Exercise: setting the uniaxial stress of Zr2HfCo6Si6 (C2/m) by changing the strain along [100] under uniaxial stress

Here the task is to tune the strain along [100] under uniaxial stress until the uniaxial stress of Zr2HfCo6Si6 (C2/m) is -4.267 GPa, within 0.400 GPa. The runs are done with LDA in SIESTA. The available runs cover -1.5, -0.75, +0.75 and +1.5 %, and no other settings.

The first run, at +1.5 %, gives 4.378 GPa. We move to -0.75 %, since the value so far is too high and more stretching needs more tensile stress. This run gives -2.276 GPa. A straight line through the last two runs reaches the target at about -1.42 %. The nearest available setting is -1.5 %, which gives -4.537 GPa. This lies within the tolerance of the target, so no further runs are needed.